I used r2SCAN in the unnamed code to find which of 13 crystals of space group I-42d reaches a band gap of 4.3 eV. The tolerance was 0.2 eV, and each run covered one candidate. The mean nearest-neighbour distance of every candidate is already known from earlier calculations. I have listed them below.

```
candidate  mean nearest-neighbour distance (Å)
MgSiN2                                  1.8357
NaAlTe2                                 2.7455
ZrSe2                                   2.5386
CuPN2                                   1.7597
BePbN2                                  1.8971
SnSe2                                   2.5479
ScCuSe2                                 2.4737
Hg2TeSe                                 2.7279
CO2                                     1.3906
BeCN2                                   1.5405
CdSnAs2                                 2.6337
AlAgS2                                  2.3356
Al2GeSe                                 2.4590
```

Earlier results for crystals of space group I-42d show that those with a larger mean nearest-neighbour distance mostly have a smaller band gap. I used that to choose among the candidates.

1. I started with NaAlTe2, which gives 2.9 eV.
2. This falls short. Al2GeSe has a smaller mean nearest-neighbour distance, 2.4590 Å, so I tried it next. It gives 1.5 eV.
3. Al2GeSe took the result further from the target. That shows the mean nearest-neighbour distance is only a rough guide. Under target, so smaller mean nearest-neighbour distance next. Candidate BePbN2, mean nearest-neighbour distance 1.8971 Å. Result: 0.5 eV.
4. The rule of thumb doesn't hold for BePbN2. Its result moved away from the target, so mean nearest-neighbour distance is not the whole story. To bring the value up, CO2 follows, whose mean nearest-neighbour distance of 1.3906 Å is smaller. Result: 8.6 eV.
5. A straight line through the last two results puts the target at a mean nearest-neighbour distance of about 1.6595 Å. CuPN2 comes nearest among those left, at 1.7597 Å. It gives 2.1 eV.
6. A straight line through the last two points suggests a mean nearest-neighbour distance of about 1.6348 Å. So I took BeCN2, at 1.5405 Å, the closest remaining match. That gives 4.4 eV.

So this is the crystal that meets 4.3 eV.